# Target transverse speed of sound among crystals of space group C2/m

Among 10 crystals of space group C2/m, we search for one with a transverse speed of sound of 2.04 km/s, within 0.07 km/s. Candidates are calculated one at a time with PET-MAD-S 1.6 in UPET.

Each candidate's mean atomic mass is already available, as listed below.

```json
[
  {"candidate": "Zr4Ta3N7", "mean atomic mass (u)": 71.8},
  {"candidate": "Al2CuRh", "mean atomic mass (u)": 55.1},
  {"candidate": "Cd2P2O7", "mean atomic mass (u)": 36.3},
  {"candidate": "Cd2Sb2O7", "mean atomic mass (u)": 52.8},
  {"candidate": "Cd2Bi2O7", "mean atomic mass (u)": 68.6},
  {"candidate": "Cd2Sn2Te3Se", "mean atomic mass (u)": 115.5},
  {"candidate": "Sc5InN6", "mean atomic mass (u)": 35.3},
  {"candidate": "Al6CuRu2", "mean atomic mass (u)": 47.5},
  {"candidate": "Cd2As2O7", "mean atomic mass (u)": 44.2},
  {"candidate": "CuAu2Sn3", "mean atomic mass (u)": 135.6}
]
```

Earlier results for crystals of space group C2/m show that those with a higher mean atomic mass mostly have a lower transverse speed of sound, which guides the choice.

The transverse speed of sound of Al6CuRu2, the first candidate, comes out as 3.54 km/s. Since the value exceeds the target, Cd2Sn2Te3Se follows, with a higher mean atomic mass (115.5 u) and a result of 1.82 km/s. The value is below the target. A candidate with a lower mean atomic mass, Zr4Ta3N7 at 71.8 u, gives 3.26 km/s. Search outcome: none found. The rule guiding the search, together with the values obtained so far, points to a mean atomic mass from 71.8 u to 115.5 u. None of the remaining candidates lies in this interval. The nearest value, 1.82 km/s, was obtained for Cd2Sn2Te3Se.